There are 14 films with (100) faces to choose from. The target is an ionisation energy of 7.929 eV, with a tolerance of 0.100 eV. The candidates are calculated one after another with PBE in GPAW 26.7.0. Earlier calculations provide the mean nearest-neighbour distance of all candidates. These values are listed below.

| candidate | crystal structure | film | mean nearest-neighbour distance (Å) |
|---|---|---|---|
| Li3PSe4(100) | I-42m | 14.9 Å | 2.34 |
| Al2GaAs3(100) | Imm2 | 10.2 Å | 2.47 |
| K5Br2Cl3(100) | C2/m | 19.9 Å | 3.13 |
| ZrO2(100) | Pca2_1 | 5.3 Å | 2.01 |
| K2S3(100) | Cmc2_1 | 3.7 Å | 2.47 |
| In2SbAs(100) | Pmn2_1 | 6.8 Å | 2.72 |
| Na3Ag2Cl5(100) | C2/m | 5.7 Å | 2.52 |
| Al2B3As5(100) | C2 | 16.5 Å | 2.18 |
| In2AsN(100) | Pmn2_1 | 7.8 Å | 2.25 |
| ZrTiO4(100) | P2_1 | 9.9 Å | 1.95 |
| SiO2(100) | P2_1 | 4.4 Å | 1.65 |
| GeSnO4(100) | P-42_1m | 9.3 Å | 1.92 |
| AlGa4Sb5(100) | Imm2 | 8.8 Å | 2.68 |
| ZnCd2Se3(100) | I-4m2 | 6.4 Å | 2.55 |

Earlier results for films with (100) faces show a trend. Those with a larger mean nearest-neighbour distance mostly have a lower ionisation energy. We use this to guide the choice.

1. The first crystal to be calculated is Al2GaAs3(100). It gives 5.198 eV.
2. This result is too low. So the next candidate should have a smaller mean nearest-neighbour distance. I chose SiO2(100), with a mean nearest-neighbour distance of 1.65 Å. It gives 8.335 eV.
3. I drew a straight line through the last two results. It meets the target at a mean nearest-neighbour distance of roughly 1.76 Å. GeSnO4(100) is nearest to this, with 1.92 Å, and gives 7.955 eV.

The result lies within the tolerance. This crystal is the answer, found after three runs.